The question here is at which biaxial strain in the (0001) plane the volume per atom of TiNiO3 (R-3) reaches 10.576 Å³, within 0.030 Å³. I answered it with PET-OMat-S calculations in UPET 0.3.1. Only a fixed set of settings could be run, namely -2.4, -1.2, 0, +1.2 and +2.4 %.

At 0 %, the first calculation yielded 10.372 Å³. The last result was too low, and because stretching a crystal usually gives it more volume, the following run used +1.2 %. It returned 10.518 Å³. The change was in the right direction but too small. A run at +2.4 % gave 10.678 Å³. The search ended without a match. The target of 10.576 Å³ falls between the results for the neighbouring settings +1.2 % and +2.4 %, but both lie outside the tolerance. I report +1.2 % as the closest, at 10.518 Å³, and linear interpolation places the target near +1.6 %.

The runs described above are listed below in the order in which I carried them out.

```
strain (%),volume per atom (Å³)
0,10.372
1.2,10.518
2.4,10.678
```